## Share of Zr replaced by Ti as a route to a target lattice parameter a in ZrHfS4 (P-3m1)

To find the share of Zr replaced by Ti that brings the lattice parameter a of ZrHfS4 (P-3m1) to 3.6529 Å within 0.0060 Å, runs with r2SCAN+D3(BJ) in the unnamed plane-wave code are made at several settings. Runs could be performed at 0, 25, 50, 75 and 100 % and at no other settings.

A first calculation at 25 % gives 3.6232 Å. This is too low, and one run does not show which way to go, so a second run is made at 50 %. It gives 3.5925 Å. Drawing a straight line through the last two results puts the target near 1 %, so the next run is at 0 %, the closest setting available. It gives 3.6528 Å. That result is within the tolerance, and no further runs were needed.